The aim is to find the thickness of a film with (10-10) faces at which the mean nearest-neighbour distance of Sn3Te2Se (P-3m1) reaches 2.88 Å, within 0.01 Å. This is determined by a series of PBEsol calculations in GPAW. Within this study, a crystal can be evaluated at 3.8, 7.6, 11.4 and 15.1 Å only.

Starting at 11.4 Å, one obtains 2.93 Å.

The result lies above the target. To establish which way to proceed, the calculation is repeated at 7.6 Å, with the result 2.87 Å.

The target of 2.88 Å is thereby met within the tolerance, and the search stops here.